This search looks among 9 crystals that contain germanium for one whose minimum direct gap is 1.53 eV within 0.10 eV, calculating candidates one by one with r2SCAN in GPAW. All structures had previously been relaxed with PBEsol, a different method from the one used for the properties.

The following table collects the mean atomic mass, which is known in advance for all candidates.

```json
[
  {"candidate": "Li2GePbTe4", "structure": "I-4", "mean atomic mass (u)": 100.51},
  {"candidate": "SiGeO4", "structure": "Cmmm", "mean atomic mass (u)": 27.45},
  {"candidate": "Cu2GeO2", "structure": "C2/c", "mean atomic mass (u)": 46.34},
  {"candidate": "GeO2", "structure": "rutile", "mean atomic mass (u)": 34.88},
  {"candidate": "CaGaGeH", "structure": "P3m1", "mean atomic mass (u)": 45.86},
  {"candidate": "GeO2", "structure": "P3_121", "mean atomic mass (u)": 34.88},
  {"candidate": "GeTeO4", "structure": "Cmmm", "mean atomic mass (u)": 44.04},
  {"candidate": "Si6GeSn", "structure": "Pm", "mean atomic mass (u)": 44.98},
  {"candidate": "HfGeO3", "structure": "cubic perovskite", "mean atomic mass (u)": 59.82}
]
```

Among crystals that contain germanium, a higher mean atomic mass has mostly gone with a smaller minimum direct gap in earlier results, which helped direct the search. The first calculation, for GeTeO4, yields 1.89 eV. The result is above the target, so Cu2GeO2, with a higher mean atomic mass of 46.34 u, is calculated next and gives 1.50 eV. Since this result lies within the tolerance, the crystal is the one sought, and no further candidates were needed.